## Finding the share of Se replaced by S that gives GaCuSe2 (I-42d) the wanted volume per atom

This memo tracks a search on GaCuSe2 (I-42d). The share of Se replaced by S is varied until the volume per atom is 20.36 Å³ within 0.20 Å³. All runs use MS-B86bl in VASP. Runs are possible at 0, 25, 50, 75 and 100 % only.

At 75 %, the first calculation gives 19.69 Å³. That is too low. One run does not show which way to go, so a second run is made at 50 %. It gives 20.48 Å³.

The target was 20.36 Å³. This result is within the tolerance, so the search stops. Between the runs, the interpolated setting for 20.36 Å³ is about 53.8 %.